The task is to find, among 9 films that contain sulfur, a crystal with a band gap of 5.1 eV, give or take 0.1 eV. Calculations with PBE+D4, carried out in CP2K 2026.2, are made for one candidate after another. Before the search begins, it helps to recall the mean nearest-neighbour distance of each candidate, which earlier calculations have already provided. These values are given in the following table.

```json
[
  {"candidate": "TeS(010)", "crystal structure": "–", "film": "9 Å, S at the surface", "mean nearest-neighbour distance (Å)": 2.534},
  {"candidate": "Li2In2TeS3(11-20)", "crystal structure": "–", "film": "8 Å, Te at the surface", "mean nearest-neighbour distance (Å)": 2.489},
  {"candidate": "Li2In2SeS3(11-20)", "crystal structure": "–", "film": "8 Å, Se at the surface", "mean nearest-neighbour distance (Å)": 2.477},
  {"candidate": "Zn3SO2(10-10)", "crystal structure": "–", "film": "8 Å, S at the surface", "mean nearest-neighbour distance (Å)": 2.015},
  {"candidate": "LiInS2(11-20)", "crystal structure": "–", "film": "8 Å, S at the surface", "mean nearest-neighbour distance (Å)": 2.447},
  {"candidate": "Cd3Se2S(110)", "crystal structure": "–", "film": "13 Å, S at the surface", "mean nearest-neighbour distance (Å)": 2.578},
  {"candidate": "CaSO4(110)", "crystal structure": "F-43m", "film": "6.0 Å", "mean nearest-neighbour distance (Å)": 1.621},
  {"candidate": "Li4SeS(11-20)", "crystal structure": "R-3m", "film": "4.2 Å", "mean nearest-neighbour distance (Å)": 2.402},
  {"candidate": "Cd2HgSeS2(11-20)", "crystal structure": "P3m1", "film": "4.2 Å", "mean nearest-neighbour distance (Å)": 2.511}
]
```

Earlier results for films that contain sulfur show that those with a larger mean nearest-neighbour distance mostly have a smaller band gap. This trend guides the choice of which candidate to try next.

Taking Cd2HgSeS2(11-20) first, we obtain 1.8 eV. The result falls short of the target. We therefore choose Zn3SO2(10-10), with its smaller mean nearest-neighbour distance of 2.015 Å, and the calculation gives 0.0 eV. Zn3SO2(10-10) brings the value further from the target, contrary to the guide. The mean nearest-neighbour distance is therefore not all that counts, and the search continues. Since the value lies below the target, we turn to a crystal with a smaller mean nearest-neighbour distance, namely CaSO4(110) with 1.621 Å, and obtain 5.0 eV. This is within the tolerance around the target of 5.1 eV, so the crystal sought has been found.